**Matching a wanted electron affinity within films that contain tellurium**

The task is to find, among 12 films that contain tellurium, a crystal with an electron affinity of 3.26 eV to within 0.05 eV. Each candidate is calculated in turn with r2SCAN in the unnamed plane-wave code.

The band gap of each candidate is known from earlier calculations and is listed in the following table.

\begin{tabular}{lrrr}
\hline
candidate & crystal structure & film & band gap (eV) \\
\hline
HfTe2(001) & Fd-3m & 11.3 Å & 0.299 \\
ZnCdTe2(010) & Cm & 4.4 Å & 2.567 \\
ZnBeTe2(110) & I-42d & 6.2 Å & 1.851 \\
Cd2Hg2Te3Se(11-20) & R3m & 6.9 Å & 1.261 \\
CuBiTeO(100) & P4/nmm & 10.0 Å & 0.156 \\
Mg2Zn2CdTe5(010) & Imm2 & 4.4 Å & 2.551 \\
Pb5Te3Se2(11-20) & R-3m & 4.5 Å & 1.561 \\
TeO2(100) & P2\_12\_12\_1 & 4.3 Å & 4.017 \\
ZnBe3Te2S2(11-20) & R3m & 7.7 Å & 2.576 \\
Mg5Zn5Te6Se4(110) & – & 11 Å, Se at the surface & 2.252 \\
GeSn4Te5(100) & I4 & 14.7 Å & 0.746 \\
Li5Ga5Te8S2(11-20) & – & 11 Å, S at the surface & 1.147 \\
\hline
\end{tabular}

Previous results for films that contain tellurium suggest that their electron affinity mostly falls as the band gap rises, being smaller where the band gap is larger. This relation guided which candidates were tried.

We begin with ZnBe3Te2S2(11-20), which gives 3.17 eV. This is too low, so a crystal with a smaller band gap comes next: Mg2Zn2CdTe5(010), whose band gap is 2.551 eV. It gives 3.24 eV. This crystal therefore meets the target of 3.26 eV, which completes the search after two runs.